**Lattice parameter c of Al3Cu2Pt (Fmm2) as a function of pressure**

This entry tracks a search over pressure for Al3Cu2Pt (Fmm2). The target is a lattice parameter c of 8.5644 Å within 0.0050 Å, and each run uses PET-OMat-S in UPET 0.3.1. Only 0, 1.5, 3 and 4.5 GPa are available as settings for the runs.

Run 1, at 0 GPa, comes out at 8.5987 Å.

Current result is too high, and pressure usually shortens the lattice parameters. That points to 1.5 GPa, which comes out at 8.5622 Å.

This meets the tolerance. Search finished.

By interpolation, the setting for exactly 8.5644 Å is about 1.41 GPa.